To find which of 14 crystals of space group C2 reached a mean nearest-neighbour distance of 2.50 Å, within 0.04 Å, candidates were calculated singly with PET-OMAD-S in UPET.

The table gives the mean atomic mass of each candidate, known in advance.

\begin{tabular}{lr}
\hline
candidate & mean atomic mass (u) \\
\hline
TaNb2P3 & 77 \\
ZrHf2CN2 & 81 \\
CdHg2Te3 & 149 \\
ScTaGe2Pb2 & 131 \\
Ge9Pb & 86 \\
V2ZnO6 & 29 \\
SiGeSe2S2 & 54 \\
LuInSi2O7 & 42 \\
CsRbSnI3Br3 & 106 \\
YScN2 & 40 \\
ZnHgSnSe2S2 & 87 \\
V2AgBiO7 & 48 \\
Zn4SiGe3As8 & 69 \\
AlIn3As2P2 & 73 \\
\hline
\end{tabular}

The choice of candidates drew on a pattern seen earlier in crystals of space group C2: where the mean atomic mass was higher, the mean nearest-neighbour distance was mostly larger as well.

The calculation for ScTaGe2Pb2, the first candidate, gave 2.82 Å. That was too high, so the next candidate had a lower mean atomic mass: CsRbSnI3Br3, with 106 u. It gave 2.93 Å. The result for CsRbSnI3Br3 moved away from the target, against the rule of thumb, so the mean atomic mass was not all that counted. The search went on. With the result too high, the next pick was Zn4SiGe3As8, whose mean atomic mass was lower at 69 u. It gave 2.39 Å. The last two points, on a straight line, placed the target at a mean atomic mass of about 77 u. Among those left, TaNb2P3 with 77 u came closest. Its result was 2.51 Å. This was the crystal in question, since its value lay within the tolerance of the target.